Using MACE-MPA-0 in MACE, we search for the strain along [11-20] under uniaxial stress that gives VWN2 (P6_3/mmc) a volume per atom of 9.43 Å³, within a tolerance of 0.01 Å³. In this set of calculations, runs are possible at 0, +1.2, +2.4 and +3.6 % and nowhere in between.

Starting at +3.6 %, we obtain 9.54 Å³. We are too high at the moment. Recall that stretching a crystal usually gives it more volume. Following that, we try +1.2 % next, which gives 9.43 Å³. This lands close enough to 9.43 Å³, and we stop.